At which biaxial strain in the (001) plane does the volume per atom of HfTiCN (P4/mmm) reach 11.236 Å³, within 0.020 Å³? We answered this with calculations using WC in Quantum ESPRESSO. Calculations are available only at 0, +0.75, +1.5 and +2.25 %, so the answer is limited to these settings.

The first run, at 0 %, gives 10.827 Å³. It is known that stretching a crystal usually gives it more volume. As the value so far is too low, the search turned to +0.75 %, where the result was 10.957 Å³. The last two runs, joined by a straight line, suggest roughly +2.36 %, and the nearest setting we could use, +2.25 %, yields 11.223 Å³. This is within the tolerance, which ends the search after three runs.